## Tuning of the minimum direct gap of Sr2HfSnO6 (I4/m) by strain along [110] under uniaxial stress

At which strain along [110] under uniaxial stress does the minimum direct gap of Sr2HfSnO6 (I4/m) come to 4.33 eV, within 0.01 eV? This is answered by LDA calculations carried out in the unnamed code. Runs are restricted to -1, 0, +1 and +2 %, and no other settings can be used.

At 0 %, a value of 4.48 eV is obtained. Since the result is too high and one run does not show the direction, +2 % is tried next. The result is 4.33 eV. This is within the tolerance, and the search ends.